**Picking from crystals that contain tellurium by volume per atom**

12 crystals that contain tellurium. Looking for a volume per atom of 28.0 Å³ (within 0.4 Å³). One calculation per candidate, PBEsol in VASP. Table of candidates with their known mean atomic mass:

| candidate | mean atomic mass (u) |
|---|---|
| YScTe2 (R-3m) | 97 |
| Ga2CdTe4 (I-4) | 109 |
| Cr3Ag2TeSe6 (P-62m) | 81 |
| In4Te (P-42_1c) | 117 |
| Zn3Cd3Te4SeS (Pm) | 96 |
| ZnCdHg2Te4 (P-42m) | 136 |
| Mg2Zn2TeS3 (P3m1) | 50 |
| CdTe4S (Pmn2_1) | 109 |
| ZnGeTe2 (I4/mcm) | 98 |
| Ga2GeTe4 (R-3m) | 103 |
| Zn2Pb2Te2SeS (P3m1) | 114 |
| CdCuAgGeTe4 (C2) | 108 |

Earlier results on crystals that contain tellurium: mean atomic mass and volume per atom mostly rise together. A higher mean atomic mass usually means a larger volume per atom. This guides which candidate to try. Began with Cr3Ag2TeSe6, which gives 19.0 Å³. Too low a result points to a higher mean atomic mass, and ZnCdHg2Te4, at 136 u, is calculated next, yielding 32.7 Å³. Linear estimate for mean atomic mass: 117 u. In4Te is closest among those left, with 117 u. Value 27.7 Å³. So this crystal meets the target of 28.0 Å³. Search finished after three runs.